The target is a lattice parameter c of 11.157 Å for Mg2SeS (I-42d), with a tolerance of 0.030 Å. The setting to be varied is the share of Mg replaced by Zn. All runs use LDA in CP2K. Only the settings 0, 25, 50, 75 and 100 % can be computed. Values between them are not available.

At 75 %, the starting point, the value is 11.038 Å. So far the value is too low. To learn which way to go, we calculate at 50 % as well. This gives 11.153 Å. The target of 11.157 Å is thus met. The search required two runs.